### Ba2CoWO6 (Fm-3m): finding the biaxial strain in the (001) plane that gives the wanted volume per atom

Goal: a volume per atom of 13.058 Å³ for Ba2CoWO6 (Fm-3m), within 0.020 Å³, by adjusting the biaxial strain in the (001) plane. Calculations: PBEsol, VASP. Runs are possible at -1.5, -0.75, 0, +0.75 and +1.5 % and at no other settings.

I began with 0 % and got 12.902 Å³. The result so far is too low. Since stretching a crystal usually gives it more volume, I moved to +0.75 %, which gives 12.981 Å³.

From a linear estimate over the last two runs, the target should be near +1.48 %. The nearest setting I can use is +1.5 %: 13.067 Å³. That is close enough to 13.058 Å³, so I ended the search here.